We sought the strain along [1-100] under uniaxial stress at which the mean nearest-neighbour distance of KLaTe2 (R-3m) reaches 3.2688 Å, within 0.0020 Å, using PBEsol calculations in Quantum ESPRESSO. Runs are available at -3, -2, -1 and 0 % and at no other settings.

Starting at 0 %, we obtain 3.2813 Å.

Given that stretching a crystal usually moves its atoms apart, and that the value found so far is too high, the search continues at -1 %. The result there is 3.2732 Å.

The last two values, joined by a straight line, point to about -1.5 %. Since -2 % is the closest available setting, it was used next and gives 3.2656 Å.

No available setting meets the tolerance. The target, 3.2688 Å, lies between the results for the neighbouring settings -2 % and -1 %, of which -2 % comes closer, at 3.2656 Å. Interpolating linearly between them places the target at approximately -1.6 %.